Screening crystals that contain gallium for a wanted minimum direct gap

We look among 12 crystals that contain gallium for a minimum direct gap of 2.1 eV within 0.1 eV, calculating one candidate after another with PBEsol+D3(BJ) in SIESTA 5.4.2. The geometries come from an earlier relaxation with PBEsol.

Candidates with their known mean atomic mass:

| candidate | structure | mean atomic mass (u) |
|---|---|---|
| GaBSbP | P3m1 | 58.32 |
| Ga3As2P | Pmm2 | 65.00 |
| AlGaIn2O6 | R3 | 42.23 |
| GaIn3O6 | R3 | 51.02 |
| GaAlAs2 | P-4m2 | 61.64 |
| Ga6As5P | P3m1 | 68.66 |
| AlGaO3 | R3c | 28.94 |
| Al2GaIn2As5 | R3m | 72.79 |
| GaInP2 | Pmn2_1 | 61.62 |
| Ga2O3 | C2/m | 37.49 |
| Ga2InN3 | P3m1 | 49.38 |
| Ga4SbAs2P3 | Cm | 64.34 |

For crystals that contain gallium, earlier results link a higher mean atomic mass mostly to a smaller minimum direct gap. The next candidate is picked accordingly. Ga6As5P comes first and yields 0.6 eV. Too low. Next is Ga2InN3, whose mean atomic mass is lower (49.38 u). Result: 0.5 eV. Ga2InN3 moves away from the target, so mean atomic mass is not the only factor. Continuing. With the value too low, the next choice is AlGaO3, which has a lower mean atomic mass of 28.94 u and gives 3.9 eV. A straight line through the last two results puts the target at a mean atomic mass of about 39.76 u. Nearest among those left is Ga2O3 (37.49 u), which gives 2.1 eV. This crystal is therefore the answer, found after four runs.